At what biaxial strain in the (0001) plane is the mean nearest-neighbour distance of W2MoS6 (P3m1) equal to 2.4257 Å, within 0.0020 Å? We settle this with r2SCAN+D3(BJ) calculations in the unnamed plane-wave code. Keep in mind that the runs are limited to -3, -1.5, 0, +1.5 and +3 %.

A first run at 0 % comes out at 2.4029 Å. We are too low at the moment. Recall that stretching a crystal usually moves its atoms apart. Following that, we try +3 % next, which gives 2.4257 Å. That is within the tolerance, so the search ends here after two runs.